### Dependence of the bulk modulus of InP (zinc blende) on pressure

To locate the pressure that brings the bulk modulus of InP (zinc blende) to 80 GPa (tolerance 1 GPa), we carried out a series of LDA calculations with VASP. Calculations are available only at the following settings: 0, 2, 4 and 6 GPa.

The first setting, 6 GPa, gives a value of 97 GPa.
The first run used the extreme setting and returned a value that was too high. This left settings on a single side of it, of which 2 GPa was tried next. The result was 80 GPa.
The result is within the tolerance, so no further runs were required.